Sought is the thickness of a film with (110) faces at which MgO (rock salt) has a mean nearest-neighbour distance of 2.033 Å, within 0.003 Å. Calculations with PBEsol in VASP 6.6.1 are used. Only 6, 8.9, 11.9 and 14.9 Å are supported as settings for new runs.

A first run is made at 11.9 Å, giving 2.052 Å.

Since the result is too high and one run does not show the direction, 8.9 Å is tried next. The result is 2.034 Å.

This result lies within the tolerance of the target value, so no further runs were made.